The mean nearest-neighbour distance of crystals of two elements and the search for a match

There are 14 crystals of two elements to choose from. We want one with a mean nearest-neighbour distance of 2.17 Å, give or take 0.04 Å. Each candidate is calculated in turn with PBE in VASP.

For each candidate, the table shows its known mean atomic mass.

| candidate | mean atomic mass (u) |
|---|---|
| CaH2 (Pnma) | 14.03 |
| In3Ag (P-6m2) | 113.08 |
| InSi (wurtzite) | 71.45 |
| PtRu2 (C2/c) | 132.41 |
| FeO (NiAs type) | 35.92 |
| Fe2Ni (antifluorite) | 56.79 |
| W3H8 (Cmmm) | 50.87 |
| NiPd (WC type) | 82.56 |
| Gd2Zn17 (R-3m) | 75.05 |
| Al3Ga (C2/m) | 37.67 |
| PtSb2 (Pa-3) | 146.20 |
| GdZn (CsCl type) | 111.31 |
| Al6Te7 (P2_1/m) | 81.16 |
| Nb2C (Fd-3m) | 65.94 |

The choice follows a trend seen in earlier results for crystals of two elements. In these crystals, the mean nearest-neighbour distance mostly rises with the mean atomic mass. A higher mean atomic mass usually means a larger mean nearest-neighbour distance.

The first candidate is PtSb2. Its mean nearest-neighbour distance comes out at 2.71 Å. That is too high. So the next crystal should have a lower mean atomic mass. We pick NiPd, with 82.56 u. It gives 2.63 Å. Too high. FeO has a lower mean atomic mass, namely 35.92 u, so it comes next. It gives 2.16 Å. This crystal is the one that was sought, and the search stops.